# The volume per atom of BaFe2AsP (I4mm) and the biaxial strain in the (110) plane needed to reach a given value

For BaFe2AsP (I4mm), we look for the biaxial strain in the (110) plane that brings the volume per atom to 18.57 Å³, allowing a deviation of 0.08 Å³, and we do so by running PBEsol calculations in GPAW 26.7.0. The calculations, however, can be carried out only at -3, -1.5, 0, +1.5 and +3 %, so any answer has to come from among these settings.

Starting at 0 %, we obtain 18.22 Å³.

To correct a value that is too low, we use the fact that stretching a crystal usually gives it more volume. It points to +3 % as the next setting, for which we find 19.03 Å³.

Fitting a straight line to the last two points, we expect the target at about +1.3 %, so the next run is at +1.5 %, the nearest available setting. It yields 18.62 Å³.

The result therefore lies close enough to the target of 18.57 Å³, and we stop after three runs.